## Setting the formation energy of SnPb3Se4 (Pm-3m) through the share of Pb replaced by Ge

For SnPb3Se4 (Pm-3m), the share of Pb replaced by Ge is sought at which the formation energy comes to -0.385 eV/atom within 0.010 eV/atom. The runs use LDA in the unnamed code. Calculations are available only at the following settings: 0, 33.3, 66.7 and 100 %.

Starting at 100 %, the value comes out as -0.252 eV/atom.

A value that is too high at an extreme setting leaves one direction open. The search moves to 66.7 %, which gives -0.296 eV/atom.

The last step went the right way but not far enough, so the next run is at 33.3 %. It gives -0.385 eV/atom.

The value falls inside the tolerance around the target, -0.385 eV/atom, and the search ends.